The question here is at which biaxial strain in the (110) plane the density of NbTl3Se4 (I-43m) reaches 6.64 g/cm³, within 0.01 g/cm³. I answered it with PBE calculations in VASP 6.6.1. Results can be computed for -2, -1, 0, +1 and +2 %, but not for any other setting.

A first run is made at 0 %. It gives 6.53 g/cm³. So far the result is too low. Since stretching a crystal usually lowers its density, the next setting should be -2 %. The run with -2 % gives 6.64 g/cm³. This value is close enough to 6.64 g/cm³. No further runs are needed.